## Films that contain nitrogen screened by electron affinity

Task: among 12 films that contain nitrogen, find one with an electron affinity of 4.409 eV, within 0.100 eV. The electron affinity is calculated one candidate at a time with PBE0@PBE in GPAW. Structures come from an earlier relaxation with r2SCAN. For each candidate, earlier calculations have already given the band gap:

```json
[
  {"candidate": "AlGaInN3(001)", "crystal structure": "P2_1", "film": "9.8 Å", "band gap (eV)": 3.479},
  {"candidate": "Li4HN(001)", "crystal structure": "I4_1/a", "film": "7.4 Å", "band gap (eV)": 2.543},
  {"candidate": "Ge3N4(0001)", "crystal structure": "P6_3/m", "film": "7.7 Å", "band gap (eV)": 2.799},
  {"candidate": "CaCN2(11-20)", "crystal structure": "R-3m", "film": "7.4 Å", "band gap (eV)": 4.725},
  {"candidate": "NaNO2(010)", "crystal structure": "Imm2", "film": "5.4 Å", "band gap (eV)": 5.280},
  {"candidate": "CsCSN(100)", "crystal structure": "Pnma", "film": "11.9 Å", "band gap (eV)": 5.871},
  {"candidate": "Li2CN2(100)", "crystal structure": "I4/mmm", "film": "5.5 Å", "band gap (eV)": 5.047},
  {"candidate": "AlGaIn4N6(010)", "crystal structure": "Cm", "film": "15.3 Å", "band gap (eV)": 2.290},
  {"candidate": "BN(110)", "crystal structure": "zinc blende", "film": "6.4 Å", "band gap (eV)": 4.432},
  {"candidate": "KNO3(11-20)", "crystal structure": "R3m", "film": "11.0 Å", "band gap (eV)": 5.995},
  {"candidate": "TaNO(001)", "crystal structure": "P2_1/c", "film": "5.2 Å", "band gap (eV)": 3.814},
  {"candidate": "LiSi2N3(110)", "crystal structure": "Cmc2_1", "film": "4.6 Å", "band gap (eV)": 5.258}
]
```

Among films that contain nitrogen, those with a larger band gap mostly have a smaller electron affinity, according to earlier results. The choice follows that.

1. KNO3(11-20) comes first, with an electron affinity of 1.962 eV.
2. To bring the value up, the next candidate has a smaller band gap: TaNO(001) (3.814 eV). It returns 3.714 eV.
3. A straight line through the last two results puts the target at a band gap of about 2.949 eV. Closest among those left is Ge3N4(0001) (2.799 eV), which gives 4.358 eV.

That matches 4.409 eV within the tolerance, so this is the crystal.